# Screening crystals with the half-Heusler structure by maximum zone-centre phonon frequency without LO shift

Which of 12 crystals with the half-Heusler structure has a maximum zone-centre phonon frequency without LO shift of 291.4 cm⁻¹, within 7.0 cm⁻¹? You calculate the maximum zone-centre phonon frequency without LO shift for one candidate at a time with SevenNet-l3i5 in SevenNet. Previous calculations supply the bulk modulus of all candidates, listed below.

```
candidate  bulk modulus (GPa)
TaCoSi                    173
VRuSi                     206
AlGaAu                     84
HfCoSi                    132
AlCoNi                    141
BaMgGe                     39
ZnAlAu                     85
VCoSi                     222
HfRuSi                    112
ThPtSn                     99
NbCoSi                    181
SrMgGe                     39
```

The choice follows a trend from earlier results for crystals with the half-Heusler structure. Where the bulk modulus is higher, the maximum zone-centre phonon frequency without LO shift is mostly higher as well.

For ThPtSn, the first candidate, you obtain 137.7 cm⁻¹.

Too low, so you choose VCoSi, whose bulk modulus is higher at 222 GPa. The calculation gives 357.8 cm⁻¹.

A straight line through the two latest results reaches the target at a bulk modulus of about 185 GPa. The best match left is NbCoSi (181 GPa), and it yields 289.9 cm⁻¹.

The value is close enough to 291.4 cm⁻¹, so this crystal is the answer.